**Locating a desired minimum direct gap among crystals that contain magnesium**

Among 14 crystals that contain magnesium, we searched for one with a minimum direct gap of 1.20 eV, within 0.08 eV, calculating the minimum direct gap with LDA in GPAW for one candidate at a time. The crystal structures had been relaxed with PBEsol before these calculations.

The previously known mean atomic mass of the candidates is tabulated below.

```
candidate,structure,mean atomic mass (u)
MgPbTeSe,R3m,109.5
Mg3Te2Se,P-3m1,67.8
MgS,P6_3mc,28.2
MgAg2SiS4,I-4,49.5
Mg2ZnS3,P-3m1,35.0
MgSe,zinc blende,51.6
Mg2TiSnO6,R3,31.1
MgMoN2,P6_3/mmc,37.1
MgZn3Se4,Pm,67.0
MgCdSe2,P3m1,73.7
MgZnSe2,Pmn2_1,61.9
Mg4Ta2O9,P-3c1,40.2
Mg2SnO4,I-42d,33.0
MgZnO2,P4mm,30.4
```

Candidates were chosen according to earlier findings for crystals that contain magnesium, in which a higher mean atomic mass mostly accompanied a smaller minimum direct gap.

1. We began with MgZnO2, which gave 2.92 eV.
2. As the result was too high, MgCdSe2 followed, with a higher mean atomic mass of 73.7 u. It gave 1.16 eV.

This crystal was accordingly the one sought, and no further candidates were examined after two runs.